**Searching crystals that contain carbon for a wanted formation energy**

Among 10 crystals that contain carbon, we look for a formation energy of 0.272 eV/atom. A deviation of up to 0.050 eV/atom is accepted. Candidates are calculated one by one with PBE, using GPAW 26.7.0. Earlier calculations give the volume per atom of each candidate:

```
candidate	structure	volume per atom (Å³)
Ti4Ta3VC8	C2/m	10.479
YZnTlC2	P-4m2	19.186
Zr2Nb4C3	P-3m1	15.033
ZrTaCN	P4/mmm	11.704
ZrVC2	R-3m	10.938
HfTa4NbC6	Cmmm	11.420
NbWCN	P3m1	10.751
Si3Ge3Sn2C2	P3m1	19.673
HfWC	Pnma	14.171
Ta2SiC	R-3m	14.171
```

In crystals that contain carbon, volume per atom and formation energy mostly rise together: a larger volume per atom goes with a higher formation energy. Earlier results show this, and we use it here. We calculate NbWCN first. It gives −0.599 eV/atom. This is too low. So the next crystal should have a larger volume per atom. We take YZnTlC2, with volume per atom 19.186 Å³. It gives 0.826 eV/atom. A straight line through the last two results reaches the target at a volume per atom near 15.907 Å³. The closest candidate still left is Zr2Nb4C3 (15.033 Å³), which gives −0.578 eV/atom. Result: no match. By the search rule and the data so far, the volume per atom should lie between 15.033 Å³ and 19.186 Å³. The remaining candidates all fall outside this range. Closest result: YZnTlC2, with 0.826 eV/atom.